## Screening crystals of space group Pmm2 that contain oxygen for a target minimum direct gap

This search looks for a crystal with a minimum direct gap of 0.802 eV, within 0.070 eV, among 14 crystals of space group Pmm2 that contain oxygen. Each candidate is calculated separately with LDA as implemented in VASP 6.6.1. For each candidate, the formation energy from earlier calculations is given in the following table.

```
candidate   formation energy (eV/atom)
MgZn2CdO4                        −1.89
KLaZr2O6                         −3.60
Hf3SnO8                          −3.46
ZrHfPb2O6                        −2.87
Zr3HfO8                          −3.90
NaLaSn2O6                        −2.46
BaCaZr2O6                        −3.64
NaLiTa2O6                        −2.98
KLaHf2O6                         −3.70
KLaTi2O6                         −3.50
CaZr2PbO6                        −3.21
Ta3SbO10                         −2.78
LaNbPb2O6                        −2.49
BaSrHfTiO6                       −3.66
```

For crystals of space group Pmm2 that contain oxygen, earlier results indicate that the minimum direct gap is mostly smaller where the formation energy is higher. This trend is used to select the next candidate.

1. The search begins with NaLaSn2O6, which gives 2.427 eV.
2. Since the value exceeds the target, the search moves to a higher formation energy and takes MgZn2CdO4 (−1.89 eV/atom). Its result is 0.766 eV.

This lies within the tolerance, which identifies this crystal as the one sought.